At which biaxial strain in the (0001) plane does the elastic constant C11 of GaBSbAs (R3m) come to 159.95 GPa, within 1.00 GPa? Calculations with PBEsol, performed in Quantum ESPRESSO 7.5, are used to answer this. Only the following settings can be evaluated: 0, +0.8, +1.6 and +2.4 %.

A first calculation at 0 % yields 169.08 GPa.

The opening run was placed at the end of the range and returned a value above the target. This leaves candidate settings on one side only. The run at +0.8 % follows and yields 160.25 GPa.

This satisfies the tolerance, and the search is concluded.